The task in this entry is to find the pressure at which the minimum direct gap of Se2C (rutile) comes to 2.83 eV, with a tolerance of 0.05 eV. I use HSE06+D3 in VASP 6.6.1. For this question I am restricted to runs at 0, 1, 2, 3 and 4 GPa.

At 0 GPa the result is 3.27 eV.
The first run used a setting at one end of the available range, and its result was too high. Only the settings on one side of it are left, so I run 1 GPa next. It gives 2.80 eV.
This is within the tolerance, so I stop here.
By interpolating between the runs I estimate that exactly 2.83 eV is reached at about 0.94 GPa.